Which biaxial strain in the (0001) plane gives Mo2Se3S (P3m1) a strain normal to the plane of -0.589 %? A result within 0.060 % counts as a hit. Runs are made with PBE+D3(BJ) in GPAW. The calculations can be done only at -1.5, -0.75, +0.75 and +1.5 %.

At -1.5 %, the first run gives 0.612 %. Our value is too high. It is known that a crystal that is stretched in a plane usually gets thinner across it. This points to +0.75 % as the next setting. With +0.75 %, the value is -0.288 %. A linear estimate from the last two runs points to about +1.50 %. We take the nearest setting, +1.5 %. The result is -0.562 %. The value lies within the tolerance. We stop after three runs.